### A search for a set effective electron mass across crystals that contain cadmium

We search 15 crystals that contain cadmium for an effective electron mass of 0.429 mₑ within 0.020 mₑ, running PBE in Quantum ESPRESSO 7.5 on one candidate after another. The following table gives the band gap of the candidates, taken from earlier calculations.

\begin{tabular}{lrr}
\hline
candidate & structure & band gap (eV) \\
\hline
Cs6ZnCdBr10 & I-42m & 3.25 \\
K3Cd2Cl7 & I4/mmm & 2.46 \\
CdPb4Se5 & I-4m2 & 0.78 \\
RbCdGeAs2 & P-1 & 0.71 \\
MgIn4CdO8 & F-43m & 1.35 \\
CsRbCd2F6 & Fm-3m & 3.16 \\
Zn3Cd2Se2S3 & R3m & 0.67 \\
BeCd2HgS4 & Pm & 0.97 \\
ZnCdSe2 & P-4m2 & 0.68 \\
Zn4CdO5 & Cm & 0.34 \\
CsCdIF2 & Pmmm & 2.16 \\
BeCd2HgTe4 & Pm & 0.56 \\
MgZn2Cd3O6 & Cm & 0.37 \\
Be2Cd2TeSe3 & Pmm2 & 0.80 \\
Zn2Cd2TeS3 & Pmm2 & 0.38 \\
\hline
\end{tabular}

Within crystals that contain cadmium, a larger band gap mostly means a larger effective electron mass, as earlier results show. This trend steers the selection.

The first candidate is BeCd2HgTe4, with an effective electron mass of 0.064 mₑ.

The result falls short of the target. We move to a larger band gap and take K3Cd2Cl7 (2.46 eV), which yields 0.439 mₑ.

That result matches the target within the tolerance, and this crystal is the one the search looks for.